Calculations with MACE-MPA-0 in MACE determine at which biaxial strain in the (100) plane the mean nearest-neighbour distance of TiNbAl6 (C2/m) comes to 2.6919 Å within 0.0050 Å. The available settings are limited to -2, -1, 0, +1 and +2 %.

Our starting point is +2 %, with a result of 2.7292 Å.
We know that stretching a crystal usually moves its atoms apart. As the present value is too high, the search continues with 0 % and obtains 2.6755 Å.
A straight line through the last two runs reaches the target at about +0.6 %. The nearest available setting is +1 %, which gives 2.7026 Å.
The target of 2.6919 Å falls between the results of the adjacent settings 0 % and +1 %. Both miss the tolerance, so the search finds no suitable setting. The best of the two is +1 %, which gives 2.7026 Å, and a straight line between the results meets the target at about +0.6 %.